A crystal with a given effective hole mass among single layers

Search over 8 single layers for an effective hole mass of 1.589 mₑ within 0.100 mₑ. Method: r2SCAN+D3(BJ) in VASP, one candidate per run.

Each candidate's band gap, taken from earlier calculations, is listed below.

| candidate | band gap (eV) |
|---|---|
| InTe | 1.95 |
| GaTeCl | 2.72 |
| AgSbP2Se6 | 1.63 |
| Sn4Se5S3 | 1.18 |
| MgH2O2 | 4.02 |
| GaInSe2 | 2.02 |
| Ga2TeS | 1.36 |
| Mo4Se7S | 1.59 |

Among single layers, a larger band gap has mostly gone with a larger effective hole mass in earlier results, and the choice follows this.

The first candidate is AgSbP2Se6, with an effective hole mass of 0.998 mₑ. Below the target, so a larger band gap is needed: GaInSe2, at 2.02 eV, gives 3.509 mₑ. To come down, the search turns to a smaller band gap: InTe (band gap 1.95 eV) yields 3.291 mₑ. After three runs, the search ends without a match for 1.589 mₑ. By the results and the guiding rule, the band gap should fall between 1.63 eV and 1.95 eV. No untried candidate has a band gap there. The nearest result was that of AgSbP2Se6, at 0.998 mₑ.